# Finding the biaxial strain in its plane at which HfSnTe2Se2 (single layer) reaches a target work function

For HfSnTe2Se2 (single layer), we look for the biaxial strain in its plane that gives a work function of 5.656 eV within 0.020 eV. Each run is a calculation with PBE in VASP. Only the settings 0, +1.2, +2.4 and +4.8 % can be used in the calculations.

We begin at 0 % and obtain 5.494 eV.

An extreme setting was tried first. Its result falls short of the target, which leaves settings on one side only. Next: +2.4 %, with 5.690 eV.

The target is bracketed by the runs at 0 % and +2.4 %. A run at +1.2 %, which lies between them, gives 5.596 eV.

Since +1.2 % and +2.4 % are neighbouring settings whose results bracket the target of 5.656 eV, and neither result is within the tolerance, no available setting satisfies the condition. The nearest result is 5.690 eV, obtained with +2.4 %. By linear interpolation the target corresponds to about +2.0 %.